We want the volume per atom of NaMnF4 (P2_1/c) to be 13.55 Å³, give or take 0.03 Å³. The setting we change is the biaxial strain in the (001) plane. Each run is a PBE calculation in VASP. Pick from 0, +1, +2 and +3 %. Those are the only settings we can run.

The first run, at +1 %, gives 13.72 Å³.

The last value was too high. Since stretching a crystal usually gives it more volume, the right move is toward 0 %. The result there is 13.56 Å³.

The search ends here, after two runs, since this result meets the target within the tolerance.